**Search of crystals that contain carbon for a wanted elastic constant C33**

For 13 crystals that contain carbon, the aim was to find one with an elastic constant C33 of 561.2 GPa, within 20.0 GPa. The elastic constant C33 was obtained one candidate at a time, with MACE-MPA-0 in MACE.

From earlier calculations, the following values of formation energy are available for the candidates:

| candidate | structure | formation energy (eV/atom) |
|---|---|---|
| TiNb2GeC4 | P3m1 | 0.070 |
| HfSiC2 | R3m | 0.078 |
| HfAlCN | R3m | -0.873 |
| Zr2Ti2MoC5 | R3m | -0.649 |
| VAlC2 | P3m1 | 0.051 |
| Ti4Al2CO | P-3m1 | -1.111 |
| Si5PbC6 | P3m1 | 0.105 |
| HfTa2MoC4 | R3m | -0.569 |
| TaSi5C6 | P3m1 | -0.164 |
| NbV2C3 | P-3m1 | -0.444 |
| Ti5CN4 | I4/m | -1.638 |
| Ta2VC3 | P-3m1 | -0.547 |
| NbVPC | R3m | -0.604 |

For crystals that contain carbon, a higher formation energy has been found in earlier results to go mostly with a lower elastic constant C33. The choice was guided by this.

The search was started with TaSi5C6, which gave 454.0 GPa. Too low a result was obtained, and the next candidate, Ta2VC3, was picked for its lower formation energy of -0.547 eV/atom. Its result is 545.1 GPa. The tolerance is met, so this is the crystal that was being looked for.